Finding the strain along [001] under uniaxial stress that gives AlGa7As5P3 (Cm) its target density

Task for AlGa7As5P3 (Cm): tune the strain along [001] under uniaxial stress until the density hits 4.477 g/cm³, within 0.006 g/cm³. All runs use GFN1-xTB in tblite 0.8.0. We can run the calculations only at -3, -1.5, 0, +1.5 and +3 %.

We begin with +3 %, which yields 4.350 g/cm³. So far the value is too low, and stretching a crystal usually lowers its density. This points to 0 % as the next setting. It gives 4.414 g/cm³. A straight line through the last two runs reaches the target at about −3.0 %. The nearest available setting is −3 %, and it gives 4.476 g/cm³. The result falls within the tolerance, and the search ends.